Matching a target maximum gap near the Fermi level within a set of point defects in crystals that contain silicon

Using GPAW with PBEsol, we go through 12 point defects in crystals that contain silicon, one at a time, to find a maximum gap near the Fermi level of 0.35 eV within 0.07 eV.

From earlier calculations we already know the distance to the site's neighbours of each candidate:

```
candidate  crystal structure                                                              defect  mean distance to neighbours (Å)
SiC                   P6_3mc                                          Al-doped, cell of 32 atoms                           1.9791
ZrSiC2                P6_3mc  Hf-doped, +1% biaxial strain in the (0001) plane, cell of 32 atoms                           2.1345
Si9Sn                  I-4m2                                          Bi-doped, cell of 50 atoms                           2.6423
Si4Ge5Sn                  Cm                                          Ga-doped, cell of 30 atoms                           2.4485
Zr3Si3N8                  R3                                           O-doped, cell of 28 atoms                           1.9931
Si3Ge4Sn               P-43m                                          Al-doped, cell of 32 atoms                           2.4422
SiGe5N8                   Pm                                           S-doped, cell of 28 atoms                           2.2258
SiGe             zinc blende                                          Al-doped, cell of 32 atoms                           2.4536
SiGeN2O                   Cm                                                               25% S                           2.2940
Si                   diamond                                                            3.12% Al                           2.4267
Si3SnC4                 P3m1                                          Ge-doped, cell of 32 atoms                           1.9968
SiC3                    P3m1                                          In-doped, cell of 36 atoms                           2.0323
```

Earlier results for point defects in crystals that contain silicon show that those with a larger distance to the site's neighbours mostly have a smaller maximum gap near the Fermi level. We use this to guide the choice.

We start with In-doped SiC3, whose maximum gap near the Fermi level comes out as 0.64 eV. Too high. We move to Hf-doped ZrSiC2, whose distance to the site's neighbours is larger at 2.1345 Å, and get 0.86 eV. This time the rule of thumb fails: Hf-doped ZrSiC2 takes us further from the target, which shows that the distance to the site's neighbours alone does not decide the outcome. We continue. We need to come down, so we try a larger distance to the site's neighbours: SiGeN2O with 25% S at 2.2940 Å, which gives 1.83 eV. With SiGeN2O with 25% S, the result went the wrong way, so the distance to the site's neighbours clearly is not the whole story. We keep searching. With the result above the target, the next choice is Bi-doped Si9Sn, which has a larger distance to the site's neighbours of 2.6423 Å. Its result is 0.23 eV. The value falls short, so we look for a smaller distance to the site's neighbours. Al-doped SiGe has 2.4536 Å and gives 0.41 eV. That lies close enough to 0.35 eV, so this is the crystal the search was meant to find.